This section describes a search over 13 crystals that contain zirconium. The target is a formation energy of -1.9363 eV/atom, with a tolerance of 0.1000 eV/atom, and each formation energy is computed with PBEsol in the unnamed plane-wave code, one candidate at a time.

The table below gives the mean nearest-neighbour distance for each candidate, taken from earlier calculations.

```
candidate           mean nearest-neighbour distance (Å)
ZrHfTi2N4 (C2/m)                                   2.16
Zr4CN3 (P4/mmm)                                    2.28
ZrNi (Cmcm)                                        2.62
ZrSnPb2O6 (P4/mmm)                                 2.21
ZrNbRuC (P-6m2)                                    2.35
Zr3Au4 (R-3)                                       2.78
Zr5HfN8 (I-4)                                      2.05
BaNaZr2O6 (P4/mmm)                                 2.25
Zr8Mo4CN3 (P-3m1)                                  2.43
Zr2TiMoN4 (P3m1)                                   2.21
Zr3N (P6_322)                                      2.25
ZrS2 (fluorite)                                    2.68
BaZrO3 (I4/mcm)                                    2.24
```

Among crystals that contain zirconium, a larger mean nearest-neighbour distance mostly goes with a higher formation energy, according to earlier results. This guided which candidate to try next.

The first candidate is Zr3Au4, and its formation energy comes out as -0.5524 eV/atom.

Since the value is too high, the next choice is Zr8Mo4CN3, with a smaller mean nearest-neighbour distance of 2.43 Å. Its result is -0.6041 eV/atom.

Too high, so we move to a smaller mean nearest-neighbour distance. The candidate ZrHfTi2N4 has 2.16 Å and gives -1.8777 eV/atom.

This crystal is the one the search was after. Finding it took three runs in total.